Here the search runs over 12 crystals that contain antimony, seeking a bulk modulus of 28.41 GPa within 1.00 GPa. We compute one candidate at a time, with PET-MAD-S 1.6+D3(BJ) in UPET 0.3.1.

For reference, the table below lists the mean nearest-neighbour distance of every candidate, taken from earlier calculations.

| candidate | structure | mean nearest-neighbour distance (Å) |
|---|---|---|
| Al2SbAs | P-4m2 | 2.5260 |
| BiSb3Te4Se2 | Cm | 2.9638 |
| Al5SbAs3P | R3m | 2.4436 |
| BaZnSbF | P4/nmm | 2.6865 |
| Ga2In2Sb3P | C2 | 2.5293 |
| Sb4TeSe5 | Cm | 2.8423 |
| Ca2AgSb | Heusler | 3.2349 |
| AlGaIn6Sb6P2 | Imm2 | 2.6019 |
| BiSb3Te6 | Pm | 3.0095 |
| BiSb3Te4S2 | Cm | 2.8795 |
| Ga3In3Sb2As4 | Cm | 2.5255 |
| GaInSb2 | P-4m2 | 2.7008 |

In earlier results for crystals that contain antimony, candidates with a larger mean nearest-neighbour distance have mostly had a lower bulk modulus, which points the search in a useful direction.

We start with Sb4TeSe5, whose bulk modulus comes out as 35.83 GPa.

The value exceeds the target, so we turn to a crystal with a larger mean nearest-neighbour distance. For BiSb3Te4Se2, at 2.9638 Å, the result is 28.19 GPa.

So this crystal is the answer, matching 28.41 GPa closely enough.